For ZnW6SiSe6 (P-6), the question is which strain along [0001] under uniaxial stress gives a volume per atom of 19.18 Å³, within 0.01 Å³. Calculations with PET-MAD-S 1.6, run in UPET, are used to answer it. For this question, results exist at 0, +0.75, +1.5 and +2.25 % only.

At 0 %, the starting point, the result is 19.07 Å³. Because stretching a crystal usually gives it more volume, a result that is too low tells us which side to search on. The next run uses +1.5 % and gives 19.18 Å³. Since this lies within the tolerance, the search is finished.